The search asks which of 12 films with (110) faces that contain nitrogen has an ionisation energy of 3.9 eV, within 0.1 eV. The ionisation energy is calculated with PBEsol in VASP, one candidate at a time.

Values of the mean nearest-neighbour distance for all candidates, taken from earlier calculations, appear in the following table.

| candidate | crystal structure | film | mean nearest-neighbour distance (Å) |
|---|---|---|---|
| HfMoN2O2(110) | C2/m | 7.5 Å | 1.851 |
| Al5Ga2N7(110) | – | 11 Å, Ga at the surface | 1.871 |
| Al5B2N7(110) | – | 11 Å, B at the surface | 1.742 |
| YAl2N3(110) | Cmc2_1 | 5.0 Å | 1.899 |
| InN(110) | zinc blende | 3.5 Å | 2.049 |
| YScN2(110) | P4/mmm | 7.0 Å | 2.253 |
| YScInN3(110) | I4mm | 9.4 Å | 2.238 |
| LiZnN(110) | half-Heusler | 8.6 Å | 2.054 |
| ScInN2(110) | P4/mmm | 11.4 Å | 2.232 |
| ScAlN2(110) | P4/mmm | 8.6 Å | 2.065 |
| AlIn2N3(110) | – | 11 Å, Al at the surface | 2.008 |
| NbN(110) | I4_1md | 6.1 Å | 2.120 |

The choice of candidates followed a trend seen in earlier results for films with (110) faces that contain nitrogen, where a larger mean nearest-neighbour distance mostly comes with a lower ionisation energy.

1. The search starts with YScInN3(110), whose ionisation energy comes out at 3.7 eV.
2. The value falls short, so NbN(110) is calculated next, as its mean nearest-neighbour distance of 2.120 Å is smaller. This gives 3.0 eV.
3. With NbN(110), the result moved the wrong way despite the rule of thumb, so other factors besides the mean nearest-neighbour distance play a part. The search is continued. Since the value lies below the target, the search moves to a smaller mean nearest-neighbour distance and takes AlIn2N3(110) (2.008 Å), which yields 5.3 eV.
4. Drawing a straight line through the two most recent results places the target near a mean nearest-neighbour distance of 2.076 Å. The nearest remaining candidate is ScAlN2(110) (2.065 Å), which yields 3.7 eV.
5. A straight line through the last two results puts the target at a mean nearest-neighbour distance of about 2.058 Å. Of the candidates left, LiZnN(110) comes closest, with 2.054 Å, and gives 3.9 eV.

This crystal is the one that was looked for, and the search stopped here.